Among 8 crystals that contain selenium, a crystal with an effective hole mass of 0.320 mₑ, within 0.020 mₑ, was sought. Candidates were calculated one after another with PBE in the unnamed code. Before the search, the band gap of every candidate was available from earlier work, and these values were tabulated as follows.

```
candidate         structure  band gap (eV)
Sc3BiSe2O4             Amm2          0.927
MgPb2TeSe2             Immm          0.299
ZnPbTeSe                R3m          0.944
Mg3Zn2HgSe2S4            Cm          1.269
Zn7CdTeSe3S4             Pm          0.590
Li2Se          antifluorite          2.981
GaAuGeSe4               I-4          0.560
Zn2Cd2SeS3             P3m1          0.650
```

Earlier results for crystals that contain selenium showed that those with a larger band gap mostly had a larger effective hole mass, and this guided the choice of candidates.

The search began with Zn2Cd2SeS3, which gave 0.349 mₑ. The value exceeded the target, and GaAuGeSe4, whose band gap of 0.560 eV was smaller, was calculated next. It gave 0.192 mₑ. Since the result was too low, the next candidate was chosen with a larger band gap. This was Zn7CdTeSe3S4 (0.590 eV), which gave 0.285 mₑ. The closest value obtained was 0.349 mₑ, for Zn2Cd2SeS3. The results up to that point, read together with the rule used to choose candidates, indicated that the wanted crystal would have a band gap between 0.590 eV and 0.650 eV. Because no remaining candidate had a band gap within that range, the search was concluded after three runs without a match.